## The strain along [111] under uniaxial stress that gives Mo (bcc) a chosen volume per atom

At what strain along [111] under uniaxial stress does the volume per atom of Mo (bcc) come to 15.055 Å³, within a tolerance of 0.009 Å³? Calculations with LDA in VASP are used to find out. For this question the available runs cover -1.2, 0, +1.2 and +2.4 % only.

The opening run is made at 0 % and comes out at 15.114 Å³.
Given that stretching a crystal usually gives it more volume, a result that is too high calls for a move toward -1.2 %. The run there gives 15.051 Å³.
With this the result falls inside the tolerance, so no further runs are needed.